SrGa2 (P6/mmm): maximum zone-centre phonon frequency without LO shift controlled by strain along [1-100] under uniaxial stress

At what strain along [1-100] under uniaxial stress does SrGa2 (P6/mmm) have a maximum zone-centre phonon frequency without LO shift of 243.9 cm⁻¹, within 1.0 cm⁻¹? Calculations with PBEsol in GPAW 26.7.0 answer this. Runs exist for -4.5, -3, -1.5 and 0 % only.

The search begins at 0 %, with a result of 226.1 cm⁻¹. Too low a value at the very first setting, which lies at one end of the range, leaves settings on one side only. Of these, -3 % is tried next and gives 243.2 cm⁻¹. The search is complete after two runs, since the result lies within the tolerance.